## Finding the pressure that gives NbN (NiAs type) a chosen Fermi velocity

The question is at which pressure the Fermi velocity of NbN (NiAs type) reaches 4.821 ×10⁵ m/s. A tolerance of 0.020 ×10⁵ m/s is allowed. Calculations with PBE in Elk answer it. The available settings are 0, 5, 10, 15 and 20 GPa. No others can be used.

We start at 0 GPa. The result is 4.504 ×10⁵ m/s. An extreme setting was tried first. The value there is too low. Only one direction is left open. Setting 5 GPa is run next. It yields 4.610 ×10⁵ m/s. The linear estimate from the last two runs is about 15.0 GPa. We run the nearest setting, 15 GPa. The result is 4.812 ×10⁵ m/s. This is within the tolerance. The search ends.